Search over biaxial strain in the (0001) plane for a target volume per atom in TaMo3Se2S6 (P3m1)

For TaMo3Se2S6 (P3m1), we searched for the biaxial strain in the (0001) plane at which the volume per atom equals 17.110 Å³ to within 0.090 Å³, using PBE+D3(BJ) as implemented in VASP. Only the settings -4.5, -3, -1.5 and 0 % are accessible in these calculations.

The search begins at 0 %, with a result of 18.229 Å³. Our value is too high. We know that stretching a crystal usually gives it more volume, so the next setting to try is −1.5 %, and it yields 17.774 Å³. The linear estimate based on the last two runs is about −3.7 %. At −3 %, the nearest setting available, the result is 17.327 Å³. Moving in the same direction, but further, to −4.5 %, gives 16.884 Å³. The target of 17.110 Å³ lies between the results for the neighbouring settings −4.5 % and −3 %, but neither result is within the tolerance. The closest is −3 %, with 17.327 Å³. A straight line between the two results reaches the target at about −3.7 %.